## Searching crystals of four elements for a given formation energy

Aim: among 11 crystals of four elements, find one with a formation energy of −3.081 eV/atom, within 0.100 eV/atom. Candidates are calculated one by one with MACE-MPA-0 in MACE.

From earlier calculations, the candidates have the following values of mean nearest-neighbour distance.

| candidate | structure | mean nearest-neighbour distance (Å) |
|---|---|---|
| SrHfCuO4 | I4mm | 2.072 |
| TiNb2CN2 | P-3m1 | 2.164 |
| TaNb2CN2 | I4mm | 2.163 |
| ZrHfNb2O8 | Pm | 2.052 |
| InCuSeS | I2_12_12_1 | 2.410 |
| Zr2HfSiO8 | Cmm2 | 1.943 |
| CoNiGeS4 | Cm | 2.232 |
| SrCaTeS | R3m | 3.040 |
| LaYMgO4 | Aem2 | 2.115 |
| Fe2NiCuPt4 | Pmma | 2.659 |
| CaLaSn2O6 | R32 | 2.181 |

Earlier results suggest a rule for crystals of four elements. Those with a larger mean nearest-neighbour distance mostly show a higher formation energy, and the next candidate is picked accordingly.

For Fe2NiCuPt4, the first candidate, the formation energy is −0.197 eV/atom.

Since the value is too high, Zr2HfSiO8 is chosen for its smaller mean nearest-neighbour distance of 1.943 Å. Its result is −3.265 eV/atom.

A straight line through the two latest results meets the target at a mean nearest-neighbour distance of about 1.986 Å. ZrHfNb2O8 (2.052 Å) is the nearest still untried, and it gives −3.063 eV/atom.

This is the crystal that was looked for, so the search ends here.